**Searching over the biaxial strain in the (10-10) plane for a wanted in-plane stress of SiO2 (P6_222)**

Here we search for the biaxial strain in the (10-10) plane that gives SiO2 (P6_222) an in-plane stress of -5.25 GPa, to within 0.50 GPa. The calculations are done with rigid-ion Morse, using LAMMPS. We cannot choose any setting we like here. The only ones we can run are -2.4, -1.2, +1.2 and +2.4 %.

We begin at +1.2 %. This first run gives 2.53 GPa.

Let us use what we know from physics. The current value is too high, and more stretching needs more tensile stress. That points us toward -1.2 %, and the calculation gives -2.60 GPa.

The last two runs define a straight line, and that line reaches the target near -2.4 %. The closest setting on offer is -2.4 %. It gives -5.29 GPa.

We have reached -5.25 GPa within the tolerance, and the search ends here.